**Matching a required ionisation energy within a set of films that contain magnesium**

From 15 films that contain magnesium, a crystal is to be identified whose ionisation energy is 5.401 eV, within 0.100 eV. The ionisation energy is obtained one candidate at a time from WC calculations in GPAW 26.7.0. The crystal structures had been relaxed with r2SCAN before these calculations.

The values of band gap from earlier calculations are collected in the following table.

```
candidate,crystal structure,film,band gap (eV)
MgS(10-10),wurtzite,13.9 Å,3.07
MgHg2S3(11-20),P3m1,8.2 Å,1.36
Mg2Si(110),antifluorite,9.0 Å,0.47
BaMgSi(100),P4/nmm,4.6 Å,0.41
MgHgTeSe(11-20),R3m,6.7 Å,1.44
Mg2Ge(111),antifluorite,14.7 Å,0.33
MgZnO2(010),Pmc2_1,16.8 Å,1.66
Mg3Zn2CdTe6(10-10),P31m,20.1 Å,1.65
MgHg2Te3(100),I-4m2,9.2 Å,1.02
MgS2(11-20),R-3m,9.8 Å,1.03
MgZn2Te3(100),Imm2,10.9 Å,1.92
MgBeHgS3(11-20),P3m1,5.8 Å,2.08
MgGeO3(001),Pnma,7.4 Å,1.87
MgZnSeS(11-20),R3m,4.0 Å,3.18
MgPbSe2(11-20),R-3m,6.1 Å,0.18
```

Earlier results for films that contain magnesium show that those with a larger band gap mostly have a higher ionisation energy. This guides the choice of candidates.

The first crystal calculated is Mg2Si(110), with a result of 3.831 eV. Since the value is too low, a candidate with a larger band gap is chosen, namely Mg3Zn2CdTe6(10-10) (1.65 eV). The calculation gives 5.511 eV. To lower the result, the search moves to a smaller band gap: MgHgTeSe(11-20), with 1.44 eV, gives 5.354 eV. The search is thus complete: this crystal meets the requirement within the tolerance.